# Matching a set ionisation energy within a group of films that contain silicon

We search 13 films that contain silicon for an ionisation energy of 7.344 eV, within 0.100 eV. Each candidate needs its own calculation. These use revPBE in SIESTA. The structures used here come from an earlier relaxation with PBEsol. The table below lists the band gap of each candidate from earlier calculations.

```
candidate        crystal structure                    film  band gap (eV)
MgSiO3(001)                   C2/m                  16.5 Å           2.87
Mg2SiSnN4(100)                 I-4                  11.8 Å           0.20
SiO2(10-10)                      –   7 Å, O at the surface           2.04
HfSiO4(100)                 P4/nbm                   7.5 Å           4.08
Si5Se2O8(10-10)                  –  7 Å, Se at the surface           1.33
ZrSiC2(11-20)               P6_3mc                   8.2 Å           0.93
SiGeO4(001)                P-42_1m                  16.7 Å           0.90
Si5Sn(11-20)                  P3m1         7.9 Å, H-capped           1.25
Lu2Si2O7(110)                 C2/m                  10.6 Å           4.41
Si4GeC3(010)                    Cm                   8.0 Å           0.57
Si3Ge(010)                      Cc         6.7 Å, H-capped           0.65
Si2Ge3Sn(11-20)               P3m1         4.1 Å, H-capped           2.20
Si2GeC(100)                 Pmn2_1                  10.1 Å           0.30
```

We know something about films that contain silicon from earlier results. Their band gap and ionisation energy mostly rise together. So a candidate with a larger band gap likely has a higher ionisation energy.

We start with Si4GeC3(010). The result is 4.627 eV.

The last result is too low. We therefore try HfSiO4(100), whose band gap of 4.08 eV is larger. This gives 7.292 eV.

The result is close enough to the target. This crystal is the answer.